## Which of the films with (100) faces that contain silicon reaches a wanted work function

Among 12 films with (100) faces that contain silicon, I search for a work function of 4.72 eV within 0.04 eV, using PBE in VASP 6.6.1 for one candidate after another.

Earlier calculations provide the mean nearest-neighbour distance for each candidate, as follows.

```
candidate,crystal structure,film,mean nearest-neighbour distance (Å)
TiTaSiGe(100),Pmmn,7.2 Å,2.5559
PrAg2Si2(100),I4/mmm,4.2 Å,2.5709
LaCo2SiGe(100),I4mm,8.0 Å,2.3935
ZrTiCoSi2(100),I-4m2,5.7 Å,2.4621
Pt2SiGe(100),Pmn2_1,9.1 Å,2.4341
HfNi2Si2(100),I4/mmm,7.5 Å,2.3598
TiPtSi2(100),Pmn2_1,7.1 Å,2.4273
CoNiSi(100),Pmn2_1,5.5 Å,2.2999
CoAuSi2(100),Pmn2_1,10.5 Å,2.3027
ZrSiS(100),P4/nmm,16.0 Å,2.5822
CoNiSi2(100),Pmn2_1,7.9 Å,2.2368
ZrCuSiAs(100),P4/nmm,7.3 Å,2.5086
```

I chose candidates with this in mind: among films with (100) faces that contain silicon, earlier results show that the work function is mostly smaller where the mean nearest-neighbour distance is larger. My first calculation is for ZrSiS(100) and gives 4.55 eV. The result is too low. I move to a smaller mean nearest-neighbour distance and try TiTaSiGe(100) (2.5559 Å), which gives 4.02 eV. Contrary to the rule of thumb, TiTaSiGe(100) took the value further from the target. The mean nearest-neighbour distance clearly does not decide everything, and I go on. To bring the value up, I pick HfNi2Si2(100), with a smaller mean nearest-neighbour distance (2.3598 Å), and get 4.67 eV. To bring the value up, I pick CoAuSi2(100), with a smaller mean nearest-neighbour distance (2.3027 Å), and get 4.73 eV. This is the crystal I was looking for.